# Finding the strain along [1-100] under uniaxial stress at which MgTe (wurtzite) reaches a target volume per atom

At which strain along [1-100] under uniaxial stress does the volume per atom of MgTe (wurtzite) reach 33.687 Å³, within 0.020 Å³? This question is answered by calculations with r2SCAN+rVV10 in VASP 6.6.1. Runs are available at 0, +1, +2 and +3 % and at no other settings.

Starting at 0 %, the value comes out as 33.395 Å³. The value obtained so far is too low. Since stretching a crystal usually gives it more volume, the next run uses +2 %, which gives 33.598 Å³. A straight line through the last two runs reaches the target at about +2.9 %. The nearest available setting is +3 %, which gives 33.698 Å³. This result lies within the tolerance of the target, and the search ends here.